This entry searches 13 crystals of space group R3m that contain carbon for a Fermi velocity of 3.11 ×10⁵ m/s, within 0.09 ×10⁵ m/s. Each candidate is calculated in turn with PBEsol in CP2K. The geometries used here come from an earlier relaxation with r2SCAN. The table below gives the known mean atomic mass of every candidate.

```
candidate,mean atomic mass (u)
HfTaSiC,99.9
MoSiC2,37.0
ZrTaSiC,78.1
TaMoSiC,79.2
ZrMoSiC,56.8
HfTiSiC,66.6
NbSiC2,36.3
TiVSiC,34.7
NbVSiC,46.0
ZrHfSiC,77.5
Hf2CN,95.7
HfWSiC,100.6
Hf2PC,100.0
```

Earlier data on crystals of space group R3m that contain carbon link the mean atomic mass to the Fermi velocity. A higher mean atomic mass there mostly means a higher Fermi velocity. This directs the search.

ZrHfSiC is calculated first. It gives 5.75 ×10⁵ m/s. The result is above the target. The next candidate should have a lower mean atomic mass. TiVSiC, at 34.7 u, gives 2.79 ×10⁵ m/s. The last two points, joined by a straight line, reach the target near a mean atomic mass of 39.3 u. MoSiC2 is the nearest candidate left (37.0 u). It gives 3.13 ×10⁵ m/s. That is close enough to 3.11 ×10⁵ m/s. This crystal is the one looked for.